Of 13 crystals that contain nickel, one with a density of 15.542 g/cm³, within 0.300 g/cm³, is sought. Each candidate is calculated in turn with r2SCAN+rVV10 in VASP 6.6.1.

Candidates and their known mean atomic mass:

```
candidate           mean atomic mass (u)
NiW (P4/mmm)                       121.3
NiSe2 (Pbca)                        72.2
NiBr2 (R-3m)                        72.8
Li3Ni3RuO8 (R-3m)                   28.4
NiAg3 (Cu3Au type)                  95.6
NiH2O2 (P3m1)                       18.5
NiCl2 (R-3m)                        43.2
Ni2As2Se3S3 (R3)                    60.0
NiMo (P4/mmm)                       77.3
NiTe2 (CdI2 type)                  104.6
CoNi7Si4 (P-3m1)                    48.5
Co3NiSi8 (Pm-3m)                    38.3
NiCu2 (I4/mmm)                      61.9
```

Earlier results for crystals that contain nickel show that those with a higher mean atomic mass mostly have a higher density. This guides the choice among the candidates.

1. For NiCu2, the first candidate, the density is 9.389 g/cm³.
2. Below the target, so the choice moves to a higher mean atomic mass. NiW (121.3 u) gives 15.431 g/cm³.

The result matches the target 15.542 g/cm³, so this is the crystal looked for. The search stops after two runs.